A minimum direct gap of 2.26 eV, to within 0.02 eV, is wanted from among 8 crystals of space group Cmmm. The minimum direct gap is worked out in VASP 6.6.1 with LDA, one crystal at a time. Relaxation of the structures was done first, with r2SCAN.

Known in advance for every candidate is its mean atomic mass, given here.

| candidate | mean atomic mass (u) |
|---|---|
| HfSnO4 | 60 |
| ZrTi2Pb3O9 | 64 |
| Zr3HfO8 | 48 |
| La4NiO8 | 57 |
| SrMgC4 | 27 |
| MgBeC4 | 14 |
| BaMgC4 | 35 |
| CaMgC4 | 19 |

Among crystals of space group Cmmm, a higher mean atomic mass has mostly gone with a smaller minimum direct gap in earlier results. The search uses this as a guide, within crystals of space group Cmmm.

First candidate: CaMgC4. It gives 2.60 eV. Since the value is too high, BaMgC4 is chosen for its higher mean atomic mass of 35 u. Its result is 2.29 eV. Above the target, so the search moves to a higher mean atomic mass. Zr3HfO8, with 48 u, gives 3.27 eV. Against the rule of thumb, Zr3HfO8 ends up further from the target. Clearly mean atomic mass is not the only factor. The search goes on. Since the value is too high, HfSnO4 is chosen for its higher mean atomic mass of 60 u. Its result is 2.27 eV. That result meets the target of 2.26 eV, and the search stops after four runs.